# Crystals of space group Cmmm that contain oxygen screened by band gap

Task: among 8 crystals of space group Cmmm that contain oxygen, find one with a band gap of 0.259 eV, within 0.060 eV. The band gap is calculated one candidate at a time with revTPSS in VASP. Before these calculations, all structures had been relaxed with PBEsol.

Already at hand is the mean atomic mass of every candidate:

| candidate | mean atomic mass (u) |
|---|---|
| W2MoO9 | 50.64 |
| SiSn2CO8 | 33.79 |
| V2GeO | 47.63 |
| SnSiO4 | 35.13 |
| TaMoO4 | 56.82 |
| ZrSiO4 | 30.55 |
| TaSO | 76.34 |
| HfTiS2O2 | 53.75 |

In earlier results on crystals of space group Cmmm that contain oxygen, mean atomic masses and band gaps mostly move in opposite directions: a higher mean atomic mass, a smaller band gap. That guides the choice. To begin, HfTiS2O2 was calculated. It gives 0.000 eV. The last result is below the target, so the search moves to a lower mean atomic mass. W2MoO9, with 50.64 u, gives 0.246 eV. With this result, the crystal sought is identified.